## Selecting one of the crystals of two elements by its Fermi velocity

Target: a Fermi velocity of 4.521 ×10⁵ m/s, within 0.200 ×10⁵ m/s, among 14 crystals of two elements. Method: PW91 in ABINIT, one candidate per run. The geometries come from a prior relaxation with PBE, a method other than the one used for the properties.

The table gives the known mean atomic mass of all candidates.

| candidate | structure | mean atomic mass (u) |
|---|---|---|
| TiS | zinc blende | 40 |
| FeCo | CsCl type | 57 |
| FeNi | P4/mmm | 57 |
| WMo2 | Fmmm | 125 |
| VW | CsCl type | 117 |
| TiS | NiAs type | 40 |
| TiS | WC type | 40 |
| TiCo | CsCl type | 53 |
| AlCo | CsCl type | 43 |
| TaW | Cmmm | 182 |
| VW | Cmmm | 117 |
| FeNi | CsCl type | 57 |
| NbN | wurtzite | 53 |
| TiS | rock salt | 40 |

In earlier results for crystals of two elements, those with a higher mean atomic mass mostly also had a higher Fermi velocity. This trend is used to decide which candidate to try next. Starting with VW (Cmmm), the calculated Fermi velocity is 4.928 ×10⁵ m/s. Since the value is too high, the next crystal should have a lower mean atomic mass. The choice is FeNi (P4/mmm), at 57 u, and it yields 4.586 ×10⁵ m/s. This value satisfies the tolerance, and the search among the crystals stops with this one.